### Which of the crystals of space group P4_2/mnm has the wanted volume per atom?

We have 12 crystals of space group P4_2/mnm and want one with a volume per atom of 20.291 Å³, within 0.500 Å³. The volume per atom is calculated for one candidate at a time, with r2SCAN using GPAW 26.7.0.

The table below gives the known mean atomic mass of each candidate.

| candidate | mean atomic mass (u) |
|---|---|
| CoF2 | 32 |
| SnO2 | 50 |
| AlP | 29 |
| Be | 9 |
| Ga3Os | 100 |
| Ga3Fe | 66 |
| SiO2 | 20 |
| BiO2 | 80 |
| GeO2 | 35 |
| SiC | 20 |
| In3Ru | 111 |
| Nb2MoO6 | 42 |

Among crystals of space group P4_2/mnm, earlier results show a general pattern: where the mean atomic mass is higher, the volume per atom is mostly larger as well. This helps guide the search.

The first candidate is Ga3Fe, with a volume per atom of 15.600 Å³. That is too low, so the next candidate should have a higher mean atomic mass: Ga3Os, at 100 u. It gives 17.790 Å³. Below the target: a higher mean atomic mass is needed, and In3Ru, at 111 u, gives 22.418 Å³. After three runs, it is worth taking stock. The rule behind the search, together with the values computed so far, places the wanted mean atomic mass between 100 u and 111 u. None of the candidates left to try has a value in that interval, so the search stops at this point. Of the crystals computed, In3Ru came closest, at 22.418 Å³.